Volume per atom of HfWO4 (P2_1) as a function of biaxial strain in the (001) plane

Calculations with UPET 0.3.1 at the PET-MAD-S 1.6 level are used to find the biaxial strain in the (001) plane at which HfWO4 (P2_1) has a volume per atom of 10.7 Å³ ± 0.1 Å³. No runs are provided outside the set -1.5, 0, +1.5 and +3 %.

Starting value: 10.9 Å³ at 0 %. Value so far: too high. Physically, stretching a crystal usually gives it more volume. The search therefore moves to -1.5 %, with the result 10.7 Å³. That lies within the tolerance, so no further runs are made.